At which share of Li replaced by Na does the heat capacity at 300 K of Li2S (antifluorite) reach 23.9 J/(K·mol of atoms), within 0.1 J/(K·mol of atoms)? Calculations with PBEsol in VASP answer this. The data set covers 0, 25, 50, 87.5 and 100 % and no other settings.

First run: at 50 %, 23.5 J/(K·mol of atoms). Too low. A single run gives no direction, so we try 87.5 %. The result is 24.1 J/(K·mol of atoms). No setting meets the target. 50 % and 87.5 % are neighbours, and the target of 23.9 J/(K·mol of atoms) lies between their results. Neither result is within the tolerance. The closest is 87.5 %, with 24.1 J/(K·mol of atoms). A straight line between the two results reaches 23.9 J/(K·mol of atoms) at about 75 %.